Effect of pressure on the volume per atom of CdO (rock salt)

This section determines, by SCAN calculations in GPAW, the pressure for which the volume per atom of CdO (rock salt) is 12.7 Å³, within 0.1 Å³. Runs are restricted to the settings 0, 4, 8 and 16 GPa.

At 0 GPa, the first run yields 13.0 Å³.

At this stage the result was too high. It is known that pressure lowers the volume per atom. Accordingly, the search moved to 8 GPa, where the calculated value was 12.4 Å³.

A straight line through the last two runs reaches the target at about 4.0 GPa. The nearest available setting, 4 GPa, gives 12.7 Å³.

As this is within the tolerance of the target value, no further runs were made. The search required three runs.